Looking through elemental crystals for the right net spin moment per atom

The question was which of these 8 elemental crystals reaches a net spin moment per atom of 6.074 μB, give or take 0.200 μB. I worked through them one by one with LDA in VASP. The table below lists the mean nearest-neighbour distance of each candidate, which I took from earlier calculations.

| candidate | structure | mean nearest-neighbour distance (Å) |
|---|---|---|
| Co | Cmcm | 2.341 |
| Ni | hcp | 2.419 |
| Co | I4/mmm | 2.369 |
| Ni | I4/mmm | 2.370 |
| Co | hcp | 2.408 |
| Sm | hcp | 3.477 |
| Gd | hcp | 3.439 |
| Co | P6_3/mmc | 2.413 |

Earlier results for elemental crystals show that those with a larger mean nearest-neighbour distance mostly have a larger net spin moment per atom, so I used that to guide my choice.

First up was Co (hcp), at 1.497 μB.

That was too low. I tried Sm next, with a mean nearest-neighbour distance of 3.477 Å, which is larger, and found 6.190 μB.

So this is the crystal I was looking for, and I stopped after two runs.